Runs with PET-MAD-S 1.6 in UPET 0.3.1 search for the biaxial strain in the (110) plane that brings the density of ZnS (zinc blende) to 4.24 g/cm³, within 0.01 g/cm³. The available settings are -2, -1, 0, +1 and +2 %, and nothing in between can be run.

Run one: +2 %, giving 4.03 g/cm³. Because stretching a crystal usually lowers its density, a value that is too low calls for a move toward 0 %. There the result is 4.13 g/cm³. Drawing a straight line through the last two results puts the target at about -2.2 %. The run at -2 %, the nearest setting, gives 4.24 g/cm³. This lies within the tolerance. Done in three runs.